For Sr2TiRuO6 (P4/mmm), the biaxial strain in the (001) plane is varied until the density reaches 5.683 g/cm³ within 0.007 g/cm³. Each run is a SevenNet-0 calculation in SevenNet. The data set covers -2.25, -1.5, -0.75 and 0 % and no intermediate settings.

The search opens with a run at 0 %, which gives 5.630 g/cm³. It is known that stretching a crystal usually lowers its density. With the current value too low, the next setting is -1.5 %, and it gives 5.727 g/cm³. A straight line through the last two runs reaches the target at about -0.82 %. The nearest available setting is -0.75 %, which gives 5.679 g/cm³. With the target of 5.683 g/cm³ met within the tolerance, the search ends.